## Films with (001) faces screened for surface energy

Goal: find, among 11 films with (001) faces, a crystal whose surface energy is within 0.060 J/m² of 0.849 J/m². The surface energy of each candidate is calculated separately with optB88-vdW in SIESTA.

The table below lists the mean nearest-neighbour distance of every candidate, taken from earlier calculations.

| candidate | crystal structure | film | mean nearest-neighbour distance (Å) |
|---|---|---|---|
| Ag3Sn(001) | Pmmn | 10.5 Å | 2.929 |
| NiSi(001) | Pnma | 11.2 Å | 2.299 |
| ScAg2(001) | I4/mmm | 9.0 Å | 2.927 |
| CaCl2(001) | Pnnm | 10.3 Å | 2.673 |
| Ca2CuO3(001) | Immm | 6.0 Å | 2.109 |
| CdAg2(001) | Immm | 9.0 Å | 2.895 |
| FeRu(001) | Fd-3m | 7.3 Å | 2.479 |
| ZrO2(001) | I4_1/amd | 13.3 Å | 2.087 |
| IrTe2(001) | C2/m | 9.0 Å | 2.638 |
| In(001) | I4/mmm | 13.7 Å | 3.370 |
| InN(001) | rock salt | 4.7 Å | 2.331 |

Among films with (001) faces, a larger mean nearest-neighbour distance has mostly gone with a lower surface energy in earlier results, and the search uses this as a guide.

The search begins with In(001), which gives 0.484 J/m². Below target, so the search moves to Ag3Sn(001), with a smaller mean nearest-neighbour distance (2.929 Å), and obtains 0.825 J/m². This value matches the target of 0.849 J/m² within the tolerance, so the search ends with this crystal.